Crystals that contain tantalum screened by degree of spin polarisation near the Fermi level

Goal: a degree of spin polarisation near the Fermi level of 21.5 %, with a tolerance of 3.0 %. Candidates: 11 crystals that contain tantalum. Method: r2SCAN in VASP 6.6.1, one crystal per run. These calculations used structures already relaxed with PBE.

Already at hand is the mean atomic mass of every candidate:

| candidate | mean atomic mass (u) |
|---|---|
| TaNiO4 (Cmmm) | 50.6 |
| TaCoW (P3m1) | 141.2 |
| TaVO4 (Cmmm) | 49.3 |
| TaFePb2O6 (Pmm2) | 74.7 |
| TaCo6W (P-6m2) | 89.8 |
| TaNbCoRu5 (Pmm2) | 104.8 |
| TaCrN2 (Pmm2) | 65.2 |
| LaTaVO6 (P312) | 51.9 |
| TaRuPb2O6 (Fm-3m) | 79.2 |
| TaCo4W (F-43m) | 100.1 |
| TiTaO4 (Cmmm) | 48.8 |

For crystals that contain tantalum, a higher mean atomic mass has mostly come with a lower degree of spin polarisation near the Fermi level in earlier results, and the choice uses this.

A first run on TaVO4 returns a degree of spin polarisation near the Fermi level of 99.8 %. Too high. A crystal with a higher mean atomic mass comes next: TaCo4W, at 100.1 u. It gives 2.1 %. A straight line through the last two results puts the target at a mean atomic mass of about 90.0 u. Closest among those left is TaCo6W (89.8 u), which gives 30.2 %. In total, three runs were made. Following the rule that guided the search, the results point to a mean atomic mass between 89.8 u and 100.1 u. No untried candidate has a mean atomic mass there. The closest one was TaCo6W, at 30.2 %. This ends the search without a match.